Calculations with HSE06 in the unnamed code were used to find the biaxial strain in the (100) plane that brings the mean nearest-neighbour distance of MgWS4 (P2/c) to 2.3116 Å within 0.0010 Å. Within this data set, the setting takes the values -4.5, -3, -1.5 and 0 % only.

The first run, at -3 %, gives 2.3031 Å.

The result is too low. The side of the next step is fixed by the fact that stretching a crystal usually moves its atoms apart, and the run at 0 % gave 2.3136 Å.

With the target between the values at -3 % and 0 %, the next setting is -1.5 %. The result is 2.3081 Å.

Neither -1.5 % nor 0 %, which are neighbouring settings, gives a result within the tolerance of the target, although the target of 2.3116 Å lies between their results. The closer of the two is 0 %, at 2.3136 Å. The target would be reached at about -0.5 % on a straight line between them.